The exercise asked which of 8 films with (110) faces had a minimum direct gap of 6.56 eV, within 0.10 eV. The minimum direct gap was calculated with vdW-DF-cx in SIESTA 5.4.2, one candidate at a time.

The mean nearest-neighbour distance of each candidate was already known from earlier calculations and is listed below.

| candidate | crystal structure | film | mean nearest-neighbour distance (Å) |
|---|---|---|---|
| Cu2Ag3Cl5(110) | – | 10 Å, Cu at the surface | 2.5209 |
| AgCl(110) | – | 10 Å, Ag at the surface | 2.7048 |
| Li2O(110) | antifluorite | 13.1 Å | 2.0023 |
| CaTe(110) | – | 9 Å, Ca at the surface | 3.0679 |
| CaMgTe2(110) | – | 9 Å, Mg at the surface | 2.9414 |
| GaBi(110) | zinc blende | 4.5 Å | 2.7525 |
| LiAlF4(110) | P-43m | 11.7 Å | 1.7440 |
| ZnSnP2(110) | I-42d | 4.0 Å | 2.4009 |

Among films with (110) faces, earlier results showed that the minimum direct gap was mostly smaller where the mean nearest-neighbour distance was larger. The search followed this trend.

The first candidate was Cu2Ag3Cl5(110), whose minimum direct gap came out as 0.75 eV. Since the value was below the target, the search moved to a smaller mean nearest-neighbour distance with LiAlF4(110), at 1.7440 Å, which gave 6.56 eV. With the value inside the tolerance around the target of 6.56 eV, this crystal was the answer, found after two runs.